At which biaxial strain in the (001) plane does the minimum optical phonon frequency of WSi2 (I4/mmm) reach 241.83 cm⁻¹, within 0.90 cm⁻¹? I answer this with PBE calculations in GPAW 26.7.0. Runs are available at -0.5, 0, +0.5 and +1 % and at no other settings.

Run one, at 0 %: 254.37 cm⁻¹. Too high so far. I probe -0.5 % to see which way the value moves, and obtain 260.25 cm⁻¹.

The linear estimate from the last two runs is about +1.07 %. I run the closest setting, +1 %, and get 242.29 cm⁻¹. The value is close enough to 241.83 cm⁻¹, so I end the search after three runs.